**Determination of the biaxial strain in the (001) plane that gave Ca3PbF8 (Pm-3m) the wanted minimum optical phonon frequency**

The objective was a minimum optical phonon frequency of 91.9 cm⁻¹ (tolerance 0.8 cm⁻¹) for Ca3PbF8 (Pm-3m), adjusted through the biaxial strain in the (001) plane. Runs were done in the unnamed code with r2SCAN. The available runs covered -0.8, 0, +0.8 and +1.6 %, and nothing in between or beyond.

At 0 %, the initial run yielded 106.0 cm⁻¹. Too high. A further run at -0.8 % was made to establish the direction and returned 107.3 cm⁻¹. Reversing direction after the wrong step, a run at +0.8 % yielded 103.3 cm⁻¹. The change was in the right direction but too small. A run further on, at +1.6 %, gave 91.8 cm⁻¹. This was within the tolerance, and the search ended after four runs. Interpolation between the runs placed the exact value of 91.9 cm⁻¹ at about +1.593 %.